The question considered here is which of 15 crystals of two elements has a maximum zone-centre phonon frequency without LO shift of 154.38 cm⁻¹, within 10.00 cm⁻¹. The maximum zone-centre phonon frequency without LO shift is calculated for one candidate at a time with PBEsol in VASP. Previous calculations have established the mean nearest-neighbour distance of all candidates. The values are collected in the table that follows.

```
candidate           mean nearest-neighbour distance (Å)
CoRh (CsCl type)                                 2.5303
GaPt (P2_13)                                     2.5910
ScC (rock salt)                                  2.3192
Al3In (I4/mmm)                                   2.9256
Ni3P (Cu3Au type)                                2.4397
MgTl (CsCl type)                                 3.1357
InO (I4/mmm)                                     2.1961
OsB2 (P6_3/mmc)                                  1.9737
NaSb (P4/mmm)                                    3.2563
TaPd3 (Cu3Au type)                               2.7691
Cd3Pd2 (P-3m1)                                   2.7245
HgS (rock salt)                                  2.7319
CaCu2 (I4/mmm)                                   2.6131
WGe2 (I4/mmm)                                    2.6764
AlSb (zinc blende)                               2.6712
```

The choice follows a trend seen in earlier results for crystals of two elements, in which a larger mean nearest-neighbour distance mostly goes with a lower maximum zone-centre phonon frequency without LO shift.

The search begins with GaPt. Its maximum zone-centre phonon frequency without LO shift is calculated to be 228.83 cm⁻¹. This is too high, so a crystal with a larger mean nearest-neighbour distance is taken next: TaPd3, whose mean nearest-neighbour distance is 2.7691 Å. It gives 204.95 cm⁻¹. A straight line through the last two results places the target at a mean nearest-neighbour distance of about 3.1463 Å. Of the remaining candidates, MgTl comes nearest (3.1357 Å), and it gives 148.93 cm⁻¹. The search thus ends with this crystal, whose value matches the target of 154.38 cm⁻¹ within the tolerance.